# Search over strain along [001] under uniaxial stress for the wanted transverse strain of Al2InBN4 (P-42m)

For Al2InBN4 (P-42m), we are looking for the strain along [001] under uniaxial stress that gives a transverse strain of −0.287 % within 0.060 %. Each run is a PET-MAD-S 1.6 calculation in UPET. We can carry out the calculations at -2, -1, +1 and +2 %, and at no other settings.

We started at +2 % and got −0.609 %. So far the result is too low. Since a crystal that is stretched in one direction usually shrinks across it, we moved to −1 % next, and that gave 0.327 %. The linear estimate from the two most recent runs is about +1.0 %, so we went to the nearest available setting, +1 %. That gives −0.309 %. With that inside the tolerance, we can stop. The search used three runs altogether.